**Selection of a crystal with a given longitudinal speed of sound from a set of crystals of two elements**

Which of 12 crystals of two elements has a longitudinal speed of sound of 2.87 km/s, to within 0.10 km/s, is determined by calculating one candidate after another with PET-MAD-S 1.6 in UPET 0.3.1. The volume per atom of each candidate, known from earlier calculations, is listed in the following table.

| candidate | volume per atom (Å³) |
|---|---|
| TaMo (CsCl type) | 16.79 |
| NbS (NiAs type) | 15.66 |
| In2Au (antifluorite) | 23.68 |
| LiPb (P4/mmm) | 22.27 |
| InPd7 (Fm-3m) | 15.39 |
| Ta2Cl (C2/m) | 17.21 |
| SnSe2 (Fd-3m) | 27.03 |
| Au2S (Pn-3m) | 24.81 |
| CuO (wurtzite) | 11.19 |
| NbRu2 (I4/mmm) | 15.10 |
| Au2Bi (cubic Laves) | 21.64 |
| NaBr (rock salt) | 26.33 |

Candidates were chosen with reference to earlier results for crystals of two elements, which show that a larger volume per atom mostly goes with a lower longitudinal speed of sound.

The calculation for TaMo, chosen as the first candidate, gives 4.56 km/s.

This result is too high, so a crystal with a larger volume per atom is taken next: In2Au, with a volume per atom of 23.68 Å³. It gives 2.89 km/s.

This crystal is thus the one sought, and no further candidates were calculated. In total, two runs were made.